Calculations with CHGNet 0.3.0, performed with the chgnet package, are used to establish at which strain along [100] under uniaxial stress the transverse strain of ZrHfTi2Si4Ge4 (C2) comes to 0.450 % within 0.090 %. The settings open to calculation are restricted to -2.4, -1.2, +1.2 and +2.4 %.

The first run, at +2.4 %, gives -0.866 %. The value obtained so far is too low. Since a crystal that is stretched in one direction usually shrinks across it, the next run is made at +1.2 %, which gives -0.422 %. A linear estimate from the last two runs places the target at about -1.2 %. The run is therefore made at -1.2 %, the nearest available setting, and yields 0.426 %. Since this falls within the tolerance, the search is complete, three runs having been made.